Selection of a crystal by ionisation energy from films that contain indium

This search runs through 11 films that contain indium one at a time, calculating the ionisation energy with PBEsol in GPAW 26.7.0, until one gives 4.92 eV within 0.03 eV. The crystal structures were relaxed beforehand with r2SCAN.

Known values of the band gap, from previous calculations, for all candidates:

| candidate | crystal structure | film | band gap (eV) |
|---|---|---|---|
| Ga3InSb2As2(11-20) | P3m1 | 6.4 Å | 0.5 |
| GaIn3P4(010) | Cm | 4.1 Å | 2.0 |
| In2AsN(100) | Pmn2_1 | 7.8 Å | 0.8 |
| LiInO2(110) | I4_1/amd | 6.1 Å | 1.6 |
| GaInAs2(11-20) | P3m1 | 6.2 Å | 0.9 |
| AlGaIn2P4(010) | Cm | 10.1 Å | 1.1 |
| InAlN2(11-20) | P3m1 | 8.3 Å | 0.8 |
| AlInAsP(11-20) | P3m1 | 8.2 Å | 1.7 |
| Ga3In2As5(010) | Cm | 4.1 Å | 1.6 |
| AlIn2Sb3(010) | Imm2 | 6.8 Å | 0.3 |
| ZnIn2Se4(101) | I-42m | 5.1 Å | 1.4 |

The choice of the next candidate follows a trend from earlier results for films that contain indium: where the band gap is larger, the ionisation energy is mostly higher as well.

Run 1: InAlN2(11-20), with an ionisation energy of 5.30 eV. Above target, so the next candidate is AlIn2Sb3(010), with a smaller band gap of 0.3 eV. It gives 4.64 eV. Fitting a straight line to the last two points places the target near a band gap of 0.5 eV. Ga3InSb2As2(11-20), with 0.5 eV, is nearest among those left and yields 4.91 eV. With this result inside the tolerance, the crystal is identified and the search is complete after three runs.